**Which of the crystals of space group P-4m2 has the wanted shear modulus**

Among 11 crystals of space group P-4m2, we look for a shear modulus of 64 GPa, within 1 GPa. Calculations with PET-OMAD-S in UPET test the candidates one after another.

Below is the mean nearest-neighbour distance of each candidate, taken from earlier calculations.

```
candidate   mean nearest-neighbour distance (Å)
Na2MgZnAs2                                2.756
GaInAs2                                   2.514
Si2GeC                                    2.064
Hg2SeS                                    2.577
NaLi2AgS2                                 2.593
Zn6Te4SeS                                 2.523
Zn2SeS                                    2.359
Zn2SO                                     2.088
Mg2AgAuSb2                                2.776
Cd2SeS                                    2.557
AlTlSb2                                   2.728
```

The choice is guided by earlier results. In crystals of space group P-4m2, a larger mean nearest-neighbour distance mostly comes with a lower shear modulus. The search begins with NaLi2AgS2. It gives 13 GPa. This falls short. A smaller mean nearest-neighbour distance should help, so Si2GeC is tried. Its mean nearest-neighbour distance is 2.064 Å, its result 64 GPa. That is close enough to 64 GPa. The search ends after two runs.